## Crystals that contain molybdenum: screening by formation energy

Calculations with PBEsol in GPAW are used to identify, among 9 crystals that contain molybdenum, a crystal with a formation energy of 0.27 eV/atom, within 0.05 eV/atom. Candidates are taken one at a time. Known values of the mean atomic mass for all candidates are given in the table.

```
candidate,mean atomic mass (u)
HfMoSi4 (F222),64
Ta2HgMo (Heusler),165
WMoN2 (P-6m2),77
CrW2MoO12 (Pmm2),44
NiMo2 (I4/mmm),84
TaNbMoP3 (Amm2),77
In2Fe3Mo3 (R-3m),86
ZrMoSiC (R3m),57
NiPtMo2Si4 (Pm),70
```

Earlier results for crystals that contain molybdenum show that a higher mean atomic mass mostly goes with a higher formation energy. This tendency guided the choice of candidates.

1. For the first candidate, CrW2MoO12, the formation energy comes out as -1.95 eV/atom.
2. Since the result is too low, Ta2HgMo is chosen next for its higher mean atomic mass of 165 u. Its calculated value is 0.27 eV/atom.

Its value lies within the tolerance, and it is thus the crystal sought.